Minimum direct gap among crystals that contain magnesium

Calculations with r2SCAN in VASP 6.6.1 are made, one candidate after another, to find which of 10 crystals that contain magnesium reaches a minimum direct gap of 1.2 eV within 0.1 eV.

Earlier calculations provide the formation energy for every candidate. These values are given in the following table.

| candidate | structure | formation energy (eV/atom) |
|---|---|---|
| MgS | rock salt | -1.6838 |
| MgCd3Se2S2 | R3m | -0.9617 |
| MgZnO2 | I4_1/amd | -2.3039 |
| Mg4CdSe5 | R3m | -1.3235 |
| Mg7CdO8 | P3m1 | -2.6850 |
| MgSiN2 | P-6m2 | 0.3846 |
| MgSe | rock salt | -1.4607 |
| Mg5Se2S3 | R3m | -1.5738 |
| Mg2InCuS4 | I-42m | -1.1393 |
| Mg2GeSnP4 | I-4 | -0.4014 |

The selection is guided by a trend found earlier for crystals that contain magnesium: those with a higher formation energy tend to have a smaller minimum direct gap. The search begins with MgSe. Its minimum direct gap is calculated to be 3.4 eV. A higher formation energy is called for, as the last value was too high. For MgSiN2, with a formation energy of 0.3846 eV/atom, the calculation gives 1.2 eV. This crystal therefore meets the requirement, and the search ends.